Which biaxial strain in the (001) plane brings the volume per atom of C (diamond) to 5.314 Å³ within 0.020 Å³? Runs with LDA in VASP answer this. Calculations exist for -2.4, -1.2, 0, +1.2 and +2.4 % and for no other settings.

The first run, at 0 %, gives 5.533 Å³. The current value is too high, and stretching a crystal usually gives it more volume. We therefore try -2.4 % and get 5.306 Å³.

That is close enough to 5.314 Å³. The search stops after two runs. An interpolation between runs puts exactly 5.314 Å³ at about -2.32 %.